The aim was to find the biaxial strain in the (001) plane at which the volume per atom of AlGa2As3 (I-4m2) reached 23.69 Å³, within 0.06 Å³. This was answered with PET-OMat-S calculations in UPET. Only the settings -2.4, -1.2, 0, +1.2 and +2.4 % were available for the runs.

At +1.2 %, the first run gave 24.04 Å³.

So far the value had been too high. It is known that stretching a crystal usually gives it more volume. On that basis 0 % was chosen next, and it gave 23.72 Å³. The value lay within the tolerance, which ended the search.